We ask at which pressure the volume per atom of HfGeSnC (R3m) reaches 20.42 Å³, within 0.03 Å³, and answer this with PBEsol calculations in SIESTA 5.4.2. It should be kept in mind that the calculations were restricted to 0, 1, 2 and 3 GPa.

At 0 GPa, the initial run returns 20.63 Å³.

The current value is too high, and the physics offers a clear guide here: pressure lowers the volume per atom. Following this, the search turns to 1 GPa, where the value is 20.42 Å³.

That result is close enough to the target, so no further runs are needed. In total the search took two runs.